Strain along [100] under uniaxial stress required for a target band gap in LuScTa2O8 (Cm)

LuScTa2O8 (Cm): the strain along [100] under uniaxial stress is sought at which the band gap equals 3.51 eV within 0.01 eV. Runs use PW91 in SIESTA 5.4.2. Runs are available only at -3, -2, -1 and 0 %.

Run 1 at -1 % yields 3.54 eV. Too high. With one run the direction is unknown, so a second run is made at -3 %: 3.47 eV. The last two runs, joined by a straight line, put the target near -1.9 %. The run at -2 %, the closest setting available, gives 3.51 eV. The target is 3.51 eV, and this result is within tolerance. The search ends after three runs.